## Finding the share of Ni replaced by Li that gives MnFeNi5Pt (P4/mmm) a target lattice parameter a

The task is to find the share of Ni replaced by Li that gives MnFeNi5Pt (P4/mmm) a lattice parameter a of 3.6492 Å, to within 0.0030 Å. The runs use MACE-MPA-0 in MACE 0.3.16. Calculations are available only at the following settings: 0, 5, 10 and 20 %.

The search begins at 20 %, with a result of 3.6907 Å. Starting at an extreme setting gave a value above the target. The remaining candidates therefore all lie on one side, and 10 % is tried next. The result is 3.6557 Å. The direction was right, the step too small. A run at 5 %, further on, gives 3.6491 Å. The search is complete, since the result now meets the target of 3.6492 Å within the tolerance. It used three runs. Exactly 3.6492 Å would follow at about 5.08 %, interpolated between the runs.